Calculations with HSE06@PBE in GPAW were made, one candidate at a time, to find which of 9 crystals of space group Pm reached a band gap of 4.3 eV, within 0.1 eV. These calculations were based on structures that had earlier been relaxed with PBEsol.

Each candidate's mean atomic mass was available in advance and is shown in the table below.

| candidate | mean atomic mass (u) |
|---|---|
| ZnAl2GeN4 | 31.0 |
| ZnAl2SiN4 | 25.4 |
| Mg2GeSn5O8 | 52.7 |
| ZnAl2SnN4 | 36.8 |
| RbNaH2O2 | 23.7 |
| Cd3HgSe4 | 106.7 |
| Hf5GeN8 | 76.9 |
| Al2Ga2PN3 | 33.3 |
| Al4SbAsP2 | 45.8 |

Among crystals of space group Pm, earlier results had shown that a higher mean atomic mass was mostly accompanied by a smaller band gap. I used this to choose the next candidate. Starting with ZnAl2SiN4, the band gap was found to be 4.0 eV. As the result lay below the target, RbNaH2O2 was taken next for its lower mean atomic mass of 23.7 u, and it gave 4.3 eV. This crystal therefore matched the target of 4.3 eV, and the search was complete after two runs.